# VCrH (Cm): solving for the biaxial strain in the (001) plane at a given volume per atom

Find the biaxial strain in the (001) plane for which the volume per atom of VCrH (Cm) is 9.28 Å³, to within 0.02 Å³. The volume per atom comes from PET-MAD-S 1.6 calculations in UPET. The available settings are 0, +1.5, +3 and +4.5 %. There are no runs at any other setting.

At +3 %, the result is 9.15 Å³.

Current value: too low. The physics says that stretching a crystal usually gives it more volume, so the next setting is +4.5 %, and it yields 9.28 Å³. That is within the tolerance, so the search stops here.